The aim is to find the strain along [001] under uniaxial stress at which Mn2TeSe (P4/mmm) has a uniaxial stress of 2.748 GPa within 0.300 GPa, using r2SCAN calculations in GPAW 26.7.0. Runs are available only at -3, -1.5, +1.5 and +3 %.

At +1.5 %, the starting point, the result is 1.458 GPa. The current value is too low, and more stretching needs more tensile stress. This points to +3 % as the next setting. It gives 2.704 GPa. This meets the target of 2.748 GPa within the allowed deviation. No further runs are needed.